Mean nearest-neighbour distance of LiCl (rock salt) as a function of thickness of a film with (110) faces

Using SevenNet-0+D3(BJ) in SevenNet, runs at several settings of the thickness of a film with (110) faces are made until the mean nearest-neighbour distance of LiCl (rock salt) lies within 0.0080 Å of 2.4716 Å. The available settings are limited to 3.6, 9.1, 14.6 and 20 Å.

At 9.1 Å, the first run yields 2.4371 Å.

This is too low, and one run does not show in which direction to go, so a second run is made at 14.6 Å. It gives 2.4473 Å.

This step was in the right direction but too short. Continuing to 20 Å gives 2.4702 Å.

The result lies within the tolerance, so the search stops here.